## Searching over the strain along [0001] under uniaxial stress for a chosen density of RbLuSe2 (R-3m)

At what strain along [0001] under uniaxial stress does RbLuSe2 (R-3m) get a density of 5.96 g/cm³, within 0.01 g/cm³? Calculations with PBEsol in CP2K answer that. As for the grid, it covers -3, -1.5, 0, +1.5 and +3 % and nothing in between, since no other settings could be run.

Starting at 0 %, the result is 6.02 g/cm³. So far the result is too high, and stretching a crystal usually lowers its density. That points to +3 %, and running it gave 5.92 g/cm³.

A straight line through the last two runs reaches the target at about +1.8 %. The nearest available setting is +1.5 %, which gives 5.97 g/cm³. That matches 5.96 g/cm³ within tolerance, so the search is done.